My question here is simple: what biaxial strain in the (111) plane brings the density of AlRu (CsCl type) to 8.078 g/cm³, give or take 0.010 g/cm³? To find out, I ran PET-OMat-S calculations in UPET. I could only run the calculations at -2.25, -1.5, -0.75 and 0 %, so the answer has to come from those settings.

I started at 0 % and got 7.837 g/cm³.

So far the value was too low. It is well established that stretching a crystal usually lowers its density, so the next setting to try was -1.5 %, and it gave 7.996 g/cm³.

A straight line through the last two runs reaches the target at about -2.27 %. The nearest setting available is -2.25 %, and it gives 8.074 g/cm³.

That result lies within the tolerance, so three runs were all it took.